## Crystals of two elements with a desired maximum zone-centre phonon frequency without LO shift

The target is a maximum zone-centre phonon frequency without LO shift of 279.8 cm⁻¹ within 20.0 cm⁻¹. Candidates are 14 crystals of two elements, calculated successively with PET-OMat-S in UPET 0.3.1.

Previously calculated volumes per atom of the candidates are given below.

```
candidate,structure,volume per atom (Å³)
GaGe,zinc blende,24.6
HgTe,P3_221,33.8
ZrO2,fluorite,11.2
HfC,rock salt,12.5
Fe2Ni3,P-3m1,11.1
TaC,WC type,11.6
TiGa3,Cu3Au type,16.0
Hf3Ni4,R-3,15.2
Si3C,P-4m2,14.9
NbMo3,P2_1/m,16.7
ZnTe,rock salt,24.2
In2Ni,antifluorite,20.2
VFe,CsCl type,11.9
Rb2Bi3,Fmmm,43.8
```

Earlier results show that crystals of two elements with a larger volume per atom mostly have a lower maximum zone-centre phonon frequency without LO shift. The selection follows this trend.

1. The calculation begins with Si3C and yields 635.3 cm⁻¹.
2. The result exceeds the target. Next is HgTe, with a larger volume per atom of 33.8 Å³, which yields 169.5 cm⁻¹.
3. The value is too low. GaGe, with a smaller volume per atom (24.6 Å³), gives 166.2 cm⁻¹.
4. The result of GaGe moved away from the target, against the rule of thumb, so the volume per atom is not all that counts. The search continues. To raise the result, the next candidate has a smaller volume per atom: NbMo3 at 16.7 Å³, yielding 273.5 cm⁻¹.

This crystal fulfils the requirement, and the search is complete after four runs.